The band gap of AlBAs2 (R3m) depends on the strain along [1-100] under uniaxial stress. We seek the setting that gives 1.076 eV, within 0.020 eV, using calculations with HSE06@PBE in GPAW. It should be mentioned that the crystal structures had been relaxed with PBE before these values were calculated. The search is restricted to the settings at which runs can be performed, namely 0, +1.2, +2.4 and +3.6 %.

Starting at 0 %, we obtain 1.200 eV. The first run was made at the extreme setting, and the value obtained is too high. Only settings on one side remain, so +1.2 % is taken next. It gives 1.087 eV. The result therefore meets the target within the tolerance. In total, two runs were needed.